The search is for one of 15 crystals of 5 elements with a band gap of 2.25 eV, give or take 0.10 eV. Each candidate is calculated in turn with LDA in VASP 6.6.1. These calculations start from structures that had already been relaxed with another method, PBE.

To guide the search, the mean atomic mass of each candidate is listed below:

\begin{tabular}{lr}
\hline
candidate & mean atomic mass (u) \\
\hline
ZrHfSiGeO8 (P2) & 41.54 \\
Ba4ZnCd3Se4O4 (Pm) & 83.24 \\
SiGeCSO (Cc) & 32.16 \\
YScAlInN4 (Pmm2) & 41.46 \\
CsK3Ag2BiSb (Pm) & 99.59 \\
HfTi2TaNb2N6 (Pmm2) & 60.42 \\
Ba4Zn3CdSe4O4 (Pm) & 77.36 \\
Ba2ZnCdSe2O2 (Pm) & 80.30 \\
Si3GeC2S2O2 (P1) & 27.70 \\
BaSrScNbO6 (P4/nmm) & 45.88 \\
Lu2TaNbSi4O16 (P-4m2) & 41.34 \\
BaSr3Sc2Nb2O12 (P4mm) & 43.40 \\
BaSrTiSnO6 (Pmmm) & 48.75 \\
Ta2Nb2WMoN6 (P-6) & 75.96 \\
La2Al2Au6SiSn (C2/m) & 138.37 \\
\hline
\end{tabular}

Among crystals of 5 elements, a higher mean atomic mass has mostly gone together with a smaller band gap in earlier results. That helps decide which candidate to try.

First up is La2Al2Au6SiSn, and its band gap is 0.00 eV. Since the value falls short, we look for a lower mean atomic mass and choose Ta2Nb2WMoN6, with 75.96 u. Its result is 0.00 eV. That is too low, so the next pick has a lower mean atomic mass: Si3GeC2S2O2, at 27.70 u. It gives 2.21 eV. After three runs, Si3GeC2S2O2 hits the target with 2.21 eV.